Which biaxial strain in the (001) plane gives ZrHf4C5 (I4/mmm) an in-plane stress of −4.056 GPa within 0.800 GPa? Runs with PET-OMat-S in UPET 0.3.1 answer this. Of all settings, only -1.5, -0.75, +0.75 and +1.5 % can be used for runs.

Starting at −1.5 %, the result is −8.751 GPa.

−0.75 % comes next, because the value is too low and more stretching needs more tensile stress. It yields −4.169 GPa. With −4.169 GPa at −0.75 %, the target of −4.056 GPa is met after two runs.